Given 14 crystals of space group I-4m2, we look for one whose maximum zone-centre phonon frequency without LO shift equals 121 cm⁻¹ within 30 cm⁻¹, calculating candidates one by one with PET-MAD-S 1.6 in UPET.

For each candidate, the mean nearest-neighbour distance from earlier calculations is:

```
candidate,mean nearest-neighbour distance (Å)
AlGa2BiAs2,2.5254
CaMgHN,2.2481
GeSb2Se4,2.8181
RbCd2AsS,2.6667
TiSiN,1.9331
Al2GaSbAs2,2.5093
Mg5TeSe4,2.6059
Al2GaSb2As,2.5782
VMoC,1.9887
GeSb2S4,2.7033
LaV2InO8,1.8112
YAlIn2N4,2.1678
Li2MgZrO4,2.0946
AlGa2P3,2.3627
```

Among crystals of space group I-4m2, a larger mean nearest-neighbour distance mostly goes with a lower maximum zone-centre phonon frequency without LO shift, according to earlier results. The search uses this rule.

We begin with AlGa2P3 and obtain 442 cm⁻¹. The value exceeds the target, so the choice moves to a larger mean nearest-neighbour distance. GeSb2S4 (2.7033 Å) gives 228 cm⁻¹. The result exceeds the target. We therefore choose GeSb2Se4, whose mean nearest-neighbour distance is larger (2.8181 Å), and obtain 138 cm⁻¹. The condition is satisfied, and the search is complete after three runs.